# WMoS4 (C2/m): adjusting number of layers to obtain a required ionisation energy

The aim is to find the number of layers at which WMoS4 (C2/m) attains an ionisation energy of 5.369 eV (tolerance 0.030 eV). Calculations with PBE+D3(BJ) in GPAW 26.7.0 are used to answer this. Only the settings 1, 2, 3 and 4 layers are accessible to the calculations.

Starting at 4 layers, the value obtained is 5.225 eV. An extreme setting was used for the first run, and the resulting value fell short of the target. The remaining settings all lie on one side of it. Of these, 3 layers came next and gave 5.244 eV. Moving further in the same direction, the next run is made at 2 layers, with the result 5.367 eV. The target is thereby reached within the tolerance, which ends the search after a total of three runs.